# How the biaxial strain in the (001) plane can be chosen to give Ga3Fe (P4_2/mnm) a set effective electron mass

Our aim is to find the biaxial strain in the (001) plane at which Ga3Fe (P4_2/mnm) has an effective electron mass of 1.007 mₑ, within 0.009 mₑ. To this end we carry out a series of LDA calculations in CP2K 2026.2. The geometries entering these calculations come from a prior relaxation with r2SCAN. The only settings at which we can run the calculation are -1.2, 0, +1.2 and +2.4 %.

The search opens with a run at 0 %, which gives 0.933 mₑ.

That lies below the target. With only one run we do not yet know which way to move, so we add a run at +1.2 %, which yields 1.002 mₑ. Since this is within the tolerance of the target, the search ends at this point.